**Finding the biaxial strain in the (001) plane that gives Ga2InAs3 (I-4m2) its wanted mean nearest-neighbour distance**

This search asks at which biaxial strain in the (001) plane Ga2InAs3 (I-4m2) reaches a mean nearest-neighbour distance of 2.4757 Å, within 0.0010 Å. VASP 6.6.1 with PBEsol supplies the values. The available runs use -1.6, -0.8, 0, +0.8 and +1.6 %, and nothing lies in between.

A first run at +1.6 % returns 2.5058 Å. So far the value is too high. We know that stretching a crystal usually moves its atoms apart. This points to +0.8 % as the next setting, and it yields 2.4986 Å. A straight line through the last two runs reaches the target at about -1.74 %. The nearest available setting is -1.6 %, and it gives 2.4764 Å. This lies within the tolerance, so the search stops after three runs.